For 14 crystals of space group Pm, the density is not yet known. The crystal that reaches 9.3 g/cm³, within 0.3 g/cm³, is located by calculating the candidates successively with r2SCAN in the unnamed code. The mean atomic mass is already known for each candidate and is listed below:

```
candidate,mean atomic mass (u)
Ta2VCN2,75.48
Ni7IrSi6Ge2,57.30
TaNbW2O8,64.13
Pt3RuSiGe3,116.54
Al5Ga3N8,28.51
PdIr3Si2Ge2,110.56
Ba4ClF7,59.81
Ni2Cu3AgSn2,81.66
CuAg5Sn2,105.04
Si2Ge3SnN8,36.06
Co3PdSi3Ge,55.01
Ni3PdSi3Ge,54.92
ZrSi2Ge3N8,34.10
Zr4S5O3,47.77
```

The choice follows a trend seen in earlier results for crystals of space group Pm, in which a higher mean atomic mass mostly goes with a higher density.

The first candidate is Ba4ClF7, for which the density comes out as 4.8 g/cm³. Being too low, this result points to a crystal with a higher mean atomic mass. The choice falls on CuAg5Sn2 (105.04 u), which yields 9.7 g/cm³. As the result exceeds the target, the next candidate should have a lower mean atomic mass. Ni2Cu3AgSn2, with 81.66 u, gives 9.5 g/cm³. This crystal is the one sought, and the search concludes after three runs.